Which pressure gives Ba2ZrTiO6 (Fm-3m) a lattice parameter a of 8.021 Å, within 0.010 Å? Each run is a PBE calculation in VASP. The available settings are 0, 5, 10, 15 and 20 GPa, and no runs can be made at other values.

First run at 0 GPa: 8.261 Å.
The value so far is too high. Since pressure usually shortens the lattice parameters, the next setting is 10 GPa, which gives 8.106 Å.
From a linear estimate, the target lies at about 15.5 GPa. Running the nearest setting, 15 GPa: 8.042 Å.
Right direction, not far enough. Next at 20 GPa: 7.984 Å.
No available setting is within the tolerance. Between the neighbouring settings 15 GPa and 20 GPa the result passes 8.021 Å, but neither value is near enough. 15 GPa is closer and gives 8.042 Å. Drawing a straight line between the two results gives about 16.8 GPa as the crossing point.